Calculations with PBEsol in Quantum ESPRESSO 7.5 are performed on one candidate at a time to find which of 15 crystals that contain rubidium has a band gap of 1.669 eV, within 0.200 eV. Values of the formation energy are available from earlier calculations for all candidates and are collected in the table below.

```
candidate	formation energy (eV/atom)
CsRbMnHgF6 (F-43m)	-2.3656
Rb2MgC2O6 (R-3m)	-1.9522
Rb2MnHgF6 (Fm-3m)	-2.3420
Rb3TaO8 (I-42m)	-1.4918
RbCaInP2 (P-4m2)	-0.5393
RbGeCl3 (P2_1/m)	-1.3655
CsRb5Au2Ge8 (Pmm2)	-0.2627
Rb2LiInCl6 (Fm-3m)	-1.6963
CsRbS3 (Cmc2_1)	-0.8700
RbLiSe (P4/nmm)	-1.1999
RbOs2O6 (Fd-3m)	-1.2963
RbYS2 (R-3m)	-1.9261
Rb4WS4 (P-43m)	-0.7767
RbAuTe (P6_3/mmc)	-0.6047
Cs3RbI2Br2 (R-3m)	-1.7923
```

In earlier results for crystals that contain rubidium, crystals with a higher formation energy were mostly found to have a smaller band gap, and this was taken into account in choosing the next candidate. A value of 3.807 eV is found for the first candidate, Cs3RbI2Br2. To lower the result, a crystal with a higher formation energy is selected: Rb4WS4 (-0.7767 eV/atom). Its calculation yields 0.000 eV. A straight-line estimate through the latest two results gives a formation energy of about -1.2219 eV/atom. Of the candidates not yet calculated, RbLiSe lies nearest, at -1.1999 eV/atom, and yields 2.376 eV. The last two results, joined by a straight line, indicate a formation energy of approximately -1.0740 eV/atom. The candidate closest to this, CsRbS3 (-0.8700 eV/atom), gives 1.340 eV. No further crystal was identified. From the results obtained so far and the rule used to guide the search, the desired crystal is expected to have a formation energy between -1.1999 eV/atom and -0.8700 eV/atom, yet none of the remaining candidates falls in this interval. The closest value was found for CsRbS3, at 1.340 eV.